## Identification of a crystal with a specified change in volume per atom among point defects in crystals that contain carbon

From a set of 9 point defects in crystals that contain carbon, a crystal with a change in volume per atom of 0.80 %, allowing a deviation of 0.10 %, is to be found. Each candidate is calculated individually in UPET 0.3.1 at the PET-OMAD-S level. Below, each candidate is listed with its distance to the site's neighbours from earlier calculations.

| candidate | crystal structure | defect | mean distance to neighbours (Å) |
|---|---|---|---|
| TaWCN | Pmm2 | 25% Nb | 2.2389 |
| TiNb3Al2C2 | P3m1 | P-doped, cell of 32 atoms | 2.3095 |
| Ti3CN2 | P-3m1 | Hf-doped, cell of 24 atoms | 2.1854 |
| TiTa2NbC4 | P2/m | 6.25% B | 2.2342 |
| Zr2Hf3C5 | R-3m | 20% P | 2.6140 |
| Ti4Mo4C5 | Cm | Mg-doped, cell of 26 atoms | 2.2576 |
| SiGeC | C2/m | 25% Ga | 2.0051 |
| Ta5NbC6 | Pmmm | 20% Mo | 2.2156 |
| TaNb2SiC4 | P3m1 | B-doped, cell of 32 atoms | 2.1122 |

Among point defects in crystals that contain carbon, earlier results show that the change in volume per atom is mostly larger where the distance to the site's neighbours is larger. The candidates are chosen with this in mind.

The search starts with TaWCN with 25% Nb, which gives 0.03 %.

A larger distance to the site's neighbours is sought in the next candidate because the last result lies below the target. This leads to Mg-doped Ti4Mo4C5, with 2.2576 Å, which gives 0.80 %.

With this result inside the tolerance, the crystal is identified as the one sought, after two runs.